## Tuning the Fermi velocity of HfTiCN (P4/mmm) through the biaxial strain in the (001) plane

To find the biaxial strain in the (001) plane at which HfTiCN (P4/mmm) attains a Fermi velocity of 7.40 ×10⁵ m/s, within 0.02 ×10⁵ m/s, we performed a series of MS2 calculations with VASP 6.6.1. Since runs are possible only at -2, -1, 0, +1 and +2 %, the answer is restricted to these values.

The search started from −2 %, which gives a value of 7.55 ×10⁵ m/s.
With the first run at the edge of the range giving too high a value, the search could continue in one direction only, and the run at 0 % then gave 7.28 ×10⁵ m/s.
From a linear estimate through the previous two runs, the target should lie at about −0.9 %. The closest setting that can be used is −1 %, and it gives 7.41 ×10⁵ m/s.
This is close enough to the target of 7.40 ×10⁵ m/s to fall within the tolerance, which ended the search.